Using VASP 6.6.1 with mBJ, we calculate the band gap of 12 crystals of space group Fm-3m one at a time until one comes within 0.10 eV of 0.82 eV. All calculations start from structures that had already been relaxed with r2SCAN. We already know the mean atomic mass of each candidate, collected in the table below.

```
candidate  mean atomic mass (u)
Ca3WO6                     40.0
Sr6BiSbN2                  88.4
ZrTiPb2O6                  64.9
K2NaSbCl6                  43.6
Ba3WO6                     69.2
Sr3WO6                     54.3
Tl2SnI6                   143.2
Sr2NbInO6                  47.9
Rb2KInF6                   43.9
BaZr2PbO6                  62.3
Ba2ScNbO6                  50.9
Sr6BiAsN2                  83.8
```

Earlier results for crystals of space group Fm-3m show that those with a higher mean atomic mass mostly have a smaller band gap, which helps guide the choice here. Starting with BaZr2PbO6, the calculation gives 4.20 eV. Too high, so a higher mean atomic mass is called for. The next choice is Sr6BiAsN2, at 83.8 u, and it yields 1.01 eV. A straight line through the last two results puts the target at a mean atomic mass of about 85.1 u. Of the remaining candidates, Sr6BiSbN2 (88.4 u) comes closest, and it gives 0.85 eV. So this crystal is the one sought, found in three runs.